Target: a strain normal to the plane of 0.81 % for AlGaIn2O6 (Cm), within 0.20 %. Setting varied: biaxial strain in the (001) plane. Method: r2SCAN in VASP. The data set covers -2, -1, +1 and +2 % and no other settings.

Run 1 is at -2 %. The result is 1.81 %.
So far the result is too high. We know that a crystal that is stretched in a plane usually gets thinner across it. This points to -1 %, which gives 0.89 %.
That is within the tolerance. In total the search took two runs.